## Finding the biaxial strain in the (0001) plane at which SnS2 (CdI2 type) reaches a target strain normal to the plane

This search varies the biaxial strain in the (0001) plane for SnS2 (CdI2 type) until its strain normal to the plane comes within 0.100 % of 1.054 %. Each run uses LDA in VASP. Runs are possible only at -1, -0.5, +0.5 and +1 %.

Starting at -0.5 %, the calculation returns 0.520 %.

Because a crystal that is stretched in a plane usually gets thinner across it, a value that is too low calls for a step toward -1 %. That run yields 1.038 %.

The value falls within the tolerance. No further run is needed.